Question: at which pressure does the density of In3Ag2 (C2/m) reach 9.09 g/cm³, within 0.01 g/cm³? Calculations with PBEsol in the unnamed code are used to find out. We can set up runs at 0, 0.5, 1 and 2 GPa and at no other setting.

Run 1, at 0 GPa, yields 8.81 g/cm³. So far the value is too low. Known from physics: pressure raises the density. Next run uses 1 GPa and gives 8.95 g/cm³. On a linear estimate the target lies at about 2.00 GPa. The closest setting that can be run is 2 GPa: 9.08 g/cm³. That is within the tolerance of the target, so the search stops here.